**Picking out one of the crystals that contain ruthenium by its Young's modulus**

The question is which of 10 crystals that contain ruthenium reaches a Young's modulus of 310 GPa, give or take 2 GPa. Each candidate gets its own PET-MAD-S 1.6+D3(BJ) calculation in UPET.

The table below collects the formation energy of the candidates, as found in earlier calculations.

```json
[
  {"candidate": "Ru4Ge3C (R3)", "formation energy (eV/atom)": 0.018},
  {"candidate": "Ru4Ge3Sn (R3)", "formation energy (eV/atom)": -0.207},
  {"candidate": "GaRu2P (P2_1)", "formation energy (eV/atom)": -0.523},
  {"candidate": "TaRuBi (half-Heusler)", "formation energy (eV/atom)": -0.108},
  {"candidate": "Al4RuOs (C2/m)", "formation energy (eV/atom)": -0.690},
  {"candidate": "Ru4Ge3Pb (R3)", "formation energy (eV/atom)": -0.036},
  {"candidate": "Ru2SiGe (P2_1)", "formation energy (eV/atom)": -0.484},
  {"candidate": "TaRuAs (half-Heusler)", "formation energy (eV/atom)": -0.550},
  {"candidate": "Ru4Si3Ge (R3)", "formation energy (eV/atom)": -0.589},
  {"candidate": "TaRuP (half-Heusler)", "formation energy (eV/atom)": -0.639}
]
```

Looking at earlier results for crystals that contain ruthenium, we see that a higher formation energy usually comes with a lower Young's modulus. That tells us where to look.

First up is Ru4Ge3C: 214 GPa.

Too low. Next is Ru4Si3Ge, whose formation energy is lower at -0.589 eV/atom, and it gives 192 GPa.

So Ru4Si3Ge took us further from the target, even though formation energy said otherwise. Formation energy is only a rough guide, and the search continues. Since the result is below the target, we pick Al4RuOs with its lower formation energy of -0.690 eV/atom. That gives 309 GPa.

This crystal fits, and the search ends after three runs.